Which of 15 crystals that contain tellurium had a density of 6.057 g/cm³, within 0.100 g/cm³? The density was calculated for one candidate at a time with optB88-vdW in SIESTA.

For each candidate, the mean atomic mass was known beforehand:

| candidate | structure | mean atomic mass (u) |
|---|---|---|
| Bi4Te5Se | R-3m | 155.3 |
| Sc4GeSnTe8 | C222 | 99.4 |
| GaBiTeSe2 | Cm | 112.8 |
| Ga4Te5Se | R-3m | 99.6 |
| Pd4Bi4TeSe3 | R3 | 135.5 |
| GeTe | NiAs type | 100.1 |
| ReWTe4 | P-6m2 | 146.7 |
| W3Te2Se4 | P3m1 | 124.7 |
| V2W2Te7Se | Pm | 120.1 |
| WTe2 | R3m | 146.3 |
| Y4PTe3 | Pm-3m | 96.2 |
| Ge2SbAsTe5 | P3m1 | 108.9 |
| MoTeSe | P-6m2 | 100.8 |
| MnBi2Te4 | R-3m | 140.5 |
| GaIn3TeSe3 | P3m1 | 97.3 |

Earlier results for crystals that contain tellurium showed that those with a higher mean atomic mass mostly had a higher density, and this guided the choice. The search began with Sc4GeSnTe8, which gave 5.369 g/cm³. The result fell short, so a crystal with a higher mean atomic mass came next. Ge2SbAsTe5, at 108.9 u, gave 5.913 g/cm³. Fitting a straight line to the two latest results gave a mean atomic mass of about 111.4 u. The nearest remaining candidate, GaBiTeSe2 with 112.8 u, yielded 5.979 g/cm³. The match was close enough to 6.057 g/cm³, and the search among the crystals ended with this one.